Among 14 crystals of space group P-43m, is there one whose minimum optical phonon frequency comes to 218 cm⁻¹, within 10 cm⁻¹? The minimum optical phonon frequency of each candidate is worked out in turn, using PET-OMat-S in UPET 0.3.1. For each candidate, the bulk modulus has already been calculated. Those values are as follows.

```
candidate   bulk modulus (GPa)
Ge3C5                    201.5
Mg3Cu3P4                  75.0
Si5Sn3                    60.6
Y3GaN4                   109.8
GaAl3N4                  186.0
LiAg3Cl4                  27.4
Zr4Co4Sb3P               127.0
B4PN3                    281.0
Si3Ge4Sn                  63.0
NaAg3Cl4                  25.9
Ti3SiC4                  162.6
Mg4VN4                   126.2
Si3C5                    227.8
Zn3BeS4                   74.1
```

The choice is guided by what earlier results show for crystals of space group P-43m: those with a higher bulk modulus mostly also have a higher minimum optical phonon frequency. The first candidate is NaAg3Cl4, with a minimum optical phonon frequency of 24 cm⁻¹. That is too low, so the next candidate should have a higher bulk modulus: Zr4Co4Sb3P, with 127.0 GPa. It gives 97 cm⁻¹. To bring the value up, the next choice has a higher bulk modulus: Ge3C5, at 201.5 GPa, giving 241 cm⁻¹. A straight line through the last two results puts the target at a bulk modulus of about 189.6 GPa. The nearest of the remaining candidates is GaAl3N4, at 186.0 GPa, and it gives 240 cm⁻¹. That is too high, so the next candidate should have a lower bulk modulus: Ti3SiC4, with 162.6 GPa. It gives 211 cm⁻¹. That settles it: this is the crystal that meets the target of 218 cm⁻¹.